## Finding the pressure at which Ag3Au7Sn2Bi3 (P3m1) reaches a target mean nearest-neighbour distance

For Ag3Au7Sn2Bi3 (P3m1), where does the mean nearest-neighbour distance hit 2.837 Å, to within 0.003 Å, as we vary the pressure? We find out with PBE in GPAW. What we have to work with is a fixed set of settings, namely 0, 1.5, 3, 4.5 and 6 GPa.

Beginning at 0 GPa, the result is 2.869 Å.

The value so far is too high, and since pressure usually brings the atoms closer together, the next setting to try is 3 GPa, which gives 2.836 Å.

This lands close enough to 2.837 Å, so we are done after two runs.